The band gap of crystals that contain nitrogen: a screening for a specified value

Calculations with rVV10 in the unnamed code are used to find which of 13 crystals that contain nitrogen has a band gap of 4.71 eV to within 0.10 eV, treating one candidate at a time. The mean atomic mass is already known for each candidate and is listed in the following table.

```
candidate             mean atomic mass (u)
InB5N6 (P-6m2)                        21.1
AlBN2 (C2/m)                          16.5
CuH12C4N20Cl2 (P4nc)                  12.2
AlB3N4 (C2/m)                         14.4
In2B3As2N3 (R3m)                      45.4
H9C14NO (P2_1/c)                       8.3
Zn3BN3 (P4/mmm)                       35.6
AgCNO (Cmcm)                          37.5
AlB2AsN2 (Cm)                         25.3
H4SeCN2 (P2_1/c)                      15.4
H13C16NO2 (P-1)                        7.9
H4CN2O (P-42_1m)                       7.5
Ga3In3Sb2N4 (P3m1)                    71.1
```

Earlier results show a trend for crystals that contain nitrogen: those with a higher mean atomic mass mostly have a smaller band gap. Candidates are chosen with this in mind. The first calculation concerns AgCNO. Its band gap comes out at 1.88 eV. Because the result lies below the target, the choice falls on a crystal with a lower mean atomic mass, namely H4CN2O (7.5 u). The calculated value is 4.69 eV. This crystal is therefore the one sought, and the search ends here.